## Which strain along [0001] under uniaxial stress gives ZnS (P6_3mc) the wanted minimum direct gap

The task is to find the strain along [0001] under uniaxial stress that brings the minimum direct gap of ZnS (P6_3mc) to 1.77 eV within 0.01 eV. I use PBE+D3(BJ) in VASP for each run. Before these calculations, I relaxed the crystal structures with PBE. I can only carry out calculations at 0, +1.5, +3 and +4.5 % and at no other setting.

The first run, at +3 %, gives 1.87 eV.

Since the result is too high and a single run shows no direction, I add a run at +4.5 %. It yields 1.77 eV.

I am now within the tolerance of the target and stop after two runs.